Objective: a maximum zone-centre phonon frequency without LO shift of 170.88 cm⁻¹ ± 20.00 cm⁻¹ among 9 crystals of space group P6_3/mmc. Method: PBE in GPAW 26.7.0, one candidate per run.

Candidates and their known mean atomic masses:

```json
[
  {"candidate": "CsMgCl3", "mean atomic mass (u)": 53},
  {"candidate": "ScInO3", "mean atomic mass (u)": 42},
  {"candidate": "LiMgSn", "mean atomic mass (u)": 50},
  {"candidate": "Na2MgSn", "mean atomic mass (u)": 47},
  {"candidate": "NaAuTe", "mean atomic mass (u)": 116},
  {"candidate": "AlInS3", "mean atomic mass (u)": 48},
  {"candidate": "RbH", "mean atomic mass (u)": 43},
  {"candidate": "Rh", "mean atomic mass (u)": 103},
  {"candidate": "GaMo2", "mean atomic mass (u)": 87}
]
```

The choice of candidates follows a trend seen earlier for crystals of space group P6_3/mmc. Where the mean atomic mass is higher, the maximum zone-centre phonon frequency without LO shift is mostly lower. ScInO3 is calculated first and gives 615.47 cm⁻¹. Since the result is above target, Rh is chosen for its higher mean atomic mass of 103 u. It gives 234.93 cm⁻¹. A straight line through the last two results puts the target at a mean atomic mass of about 113 u. Of the remaining candidates, NaAuTe (116 u) is nearest. It gives 124.29 cm⁻¹. Result of three runs: the target of 170.88 cm⁻¹ was not reached. According to the data collected and the rule used to choose candidates, the wanted crystal should have its mean atomic mass between 103 u and 116 u. No untried candidate lies in that interval. The nearest value was 124.29 cm⁻¹, for NaAuTe.